The maximum zone-centre phonon frequency without LO shift of crystals of space group P-6m2 and the search for a specified value

The question addressed is which of 13 crystals of space group P-6m2 reaches a maximum zone-centre phonon frequency without LO shift of 222.6 cm⁻¹, within 20.0 cm⁻¹. The maximum zone-centre phonon frequency without LO shift is obtained candidate by candidate from MACE-MPA-0 calculations in MACE 0.3.16.

For each candidate, the bulk modulus is available from earlier calculations. The values are as follows.

```
candidate  bulk modulus (GPa)
Sc2ZnGeO6               134.0
Ta3Mn3Sn2               107.1
ScTi4AlN2               131.6
ZrTa6SiC4               242.8
Fe3Cu3Sn2               107.7
MnFe2Co                 152.4
TaV2N3                  254.0
Al3Cu3Ir2               154.6
TaNb5N6                 348.3
TaCrMo2N4               370.0
Sc3Mn3Sn2                47.9
ZrVN2                   214.9
CaMg4Zr                  40.3
```

For crystals of space group P-6m2, earlier results indicate that the maximum zone-centre phonon frequency without LO shift is mostly higher where the bulk modulus is higher. This trend is used to choose the next candidate. Starting with Sc3Mn3Sn2, one obtains a maximum zone-centre phonon frequency without LO shift of 197.4 cm⁻¹. Since the result is too low, the search moves to a higher bulk modulus. The candidate Ta3Mn3Sn2, whose bulk modulus is 107.1 GPa, gives 170.2 cm⁻¹. Contrary to expectation, the result for Ta3Mn3Sn2 moves away from the target. Since the bulk modulus does not account for everything, the search is continued. Since the result is too low, the search moves to a higher bulk modulus. The candidate Sc2ZnGeO6, whose bulk modulus is 134.0 GPa, gives 794.2 cm⁻¹. According to a linear estimate based on the last two results, the target corresponds to a bulk modulus of about 109.4 GPa. Fe3Cu3Sn2, at 107.7 GPa, is the closest candidate remaining and gives 210.1 cm⁻¹. The search among the crystals is therefore complete, with this crystal meeting the target of 222.6 cm⁻¹.